## Finding the pressure that gives Al6CoCu4Ru (P2/m) a chosen density

At which pressure does the density of Al6CoCu4Ru (P2/m) come to 5.960 g/cm³, within 0.010 g/cm³? This is answered with calculations using MACE-MPA-0 in MACE. At settings other than 0, 1.5, 3, 4.5 and 6 GPa, no runs could be done.

Starting at 0 GPa gives a value of 5.780 g/cm³.

Up to this point the value was too low. It is known that pressure raises the density, so the search moved to 1.5 GPa and obtained 5.843 g/cm³.

A linear estimate based on the last two runs points to about 4.3 GPa. We therefore run at 4.5 GPa, the closest available setting, and obtain 5.962 g/cm³.

The difference from the target is within the tolerance, and the search was complete after three runs.